### A search among crystals of three elements for a chosen density

In this section I look among 11 crystals of three elements for one whose density is 3.9 g/cm³, to within 0.2 g/cm³. Each candidate was calculated in turn with PBEsol, using VASP 6.6.1.

To guide the search, I use the mean atomic mass, which is known for all candidates and given below.

\begin{tabular}{lr}
\hline
candidate & mean atomic mass (u) \\
\hline
NbSF2 (P4/mmm) & 41 \\
Al7InN8 (Cm) & 26 \\
La4Ti3O12 (R-3) & 47 \\
LaTaO4 (Cmc2\_1) & 64 \\
VAlSe3 (R32) & 63 \\
InAgO2 (P3m1) & 64 \\
Ni3Pd2Pt3 (Pmmm) & 122 \\
TiFe2O5 (Cmcm) & 30 \\
Al3NiRh2 (P4/mmm) & 58 \\
ZnNi2O4 (spinel) & 35 \\
Li3BrO (Pm-3m) & 23 \\
\hline
\end{tabular}

For crystals of three elements, previous results indicate that the density is mostly higher when the mean atomic mass is higher. This tells me which candidate to take next.

1. For TiFe2O5, the first candidate, I obtain 4.4 g/cm³.
2. Too high. The next choice is therefore Al7InN8, with a lower mean atomic mass of 26 u. Its result is 3.9 g/cm³.

With this, I have found the crystal sought. The search took two runs.